The ionisation energy of films that contain indium and the search for a wanted value

This section searches 13 films that contain indium for one with an ionisation energy of 6.52 eV, to within 0.06 eV. Candidates are calculated one at a time with r2SCAN in VASP.

The following table collects the mean nearest-neighbour distance of every candidate, taken from earlier calculations.

```
candidate         crystal structure    film  mean nearest-neighbour distance (Å)
GaInAs2(100)                 Pmn2_1  12.4 Å                                2.486
In3SbAsP(100)                  Imm2   8.9 Å                                2.624
Al2In3As3P2(010)                 Cm   8.3 Å                                2.433
InCl(100)                      Cmcm   4.3 Å                                2.821
In2AsP(11-20)                  P3m1   8.4 Å                                2.549
In3SbP2(010)                   Imm2  12.9 Å                                2.592
In2O3(100)                     C2/m  11.6 Å                                2.089
Ga2InAs2P(100)                 Imm2   8.1 Å                                2.405
AlIn2As2P(010)                 Imm2   6.2 Å                                2.520
InI(010)                       Cmcm   6.2 Å                                3.191
LiInSe2(010)                 Pna2_1   4.2 Å                                2.484
AlInSbP(11-20)                  R3m   6.5 Å                                2.466
GaInP2(11-20)                  P3m1   6.0 Å                                2.381
```

Among films that contain indium, earlier results show that those with a larger mean nearest-neighbour distance mostly have a lower ionisation energy. This trend guided the choice of candidates. The first candidate is GaInAs2(100), and its ionisation energy comes out as 5.22 eV. As this is below the target, the next candidate is In2O3(100), whose mean nearest-neighbour distance of 2.089 Å is smaller. Its calculation yields 6.54 eV. With this result the search is complete: this crystal is the one that was looked for, and it took two runs to find it.